Here we're looking for the share of Sc replaced by In that gives YSc2N3 (Cmcm) a formation energy of −1.06 eV/atom, within 0.07 eV/atom. The calculations are done with PBE in the unnamed plane-wave code. The runs are limited to 0, 25, 50, 75 and 100 %, with nothing in between.

First try: 25 %, which gives −1.36 eV/atom. The value is below the target, but one run doesn't tell us which way to move. At 50 % we get −1.02 eV/atom. At 50 % the result is −1.02 eV/atom, within range of −1.06 eV/atom. We're done after two runs. To hit −1.06 eV/atom exactly, interpolation between the runs suggests about 47.1 %.